Searching crystals that contain rhodium for a wanted density

Using VASP 6.6.1 with PBE, I went through 9 crystals that contain rhodium one at a time to find one with a density of 20.29 g/cm³, within 0.40 g/cm³. Each candidate's mean atomic mass is already available. The list:

| candidate | structure | mean atomic mass (u) |
|---|---|---|
| Rh2Ir | P-6m2 | 132.68 |
| RhIr4 | I4/m | 174.36 |
| TlRh4 | Im-3m | 123.20 |
| NbRh | Pmma | 97.91 |
| Sr3RhP | Pm-3m | 79.35 |
| RhO | CsCl type | 59.45 |
| AgRhI6 | Fm-3m | 121.52 |
| Rh16H | P-6m2 | 96.92 |
| Rh8H | Fm-3m | 91.59 |

Among crystals that contain rhodium, a higher mean atomic mass has mostly gone with a higher density in earlier results, so the search uses that as a guide.

First candidate: Rh8H. Its density comes out at 11.89 g/cm³. Too low. Going to a higher mean atomic mass, I picked TlRh4 (123.20 u), which gives 9.90 g/cm³. With TlRh4, the result moved off target despite its mean atomic mass. The search goes on. Since the result falls short of the target, the next candidate should have a higher mean atomic mass. RhIr4 is chosen (174.36 u), and 20.11 g/cm³ is obtained. RhIr4 meets the target of 20.29 g/cm³ with 20.11 g/cm³, after three runs.